Density of Al4Ni3Cu (R-3m) as a function of biaxial strain in the (0001) plane

For Al4Ni3Cu (R-3m), the biaxial strain in the (0001) plane is sought at which the density equals 6.191 g/cm³ to within 0.020 g/cm³. Each run uses PBEsol in VASP 6.6.1. The available settings are limited to -2, -1, 0, +1 and +2 %.

At 0 %, the first run yields 6.019 g/cm³. The value so far is too low. Since stretching a crystal usually lowers its density, the next setting is −1 %, which gives 6.111 g/cm³.

A straight line through the last two runs reaches the target at about −1.9 %. The nearest available setting is −2 %, which gives 6.201 g/cm³. This meets the target of 6.191 g/cm³ within the tolerance, and no further runs are needed.